### Finding the biaxial strain in the (110) plane that gives Sr2ZnMoO6 (Fm-3m) a chosen density

At what biaxial strain in the (110) plane does the density of Sr2ZnMoO6 (Fm-3m) come to 5.957 g/cm³, give or take 0.010 g/cm³? This search answers the question with PET-MAD-S 1.6 calculations run in UPET 0.3.1. Runs are available at -3, -2, -1 and 0 % and at no other settings.

The first run, at 0 %, gives 5.769 g/cm³. The value obtained so far is too low. Since stretching a crystal usually lowers its density, the next run uses -1 %, which gives 5.841 g/cm³. From the last two results, a linear estimate places the target at roughly -2.6 %. The run at -3 %, the nearest available setting, yields 5.987 g/cm³. Since the results at -3 % and -1 % bracket the target, we try -2 %, which lies between the two, and get 5.914 g/cm³. We therefore have to stop without a setting that meets the target. The results for -3 % and -2 % bracket the target of 5.957 g/cm³, but both miss the tolerance. -3 % comes closest, giving 5.987 g/cm³. A straight line between the two results crosses the target at about -2.6 %.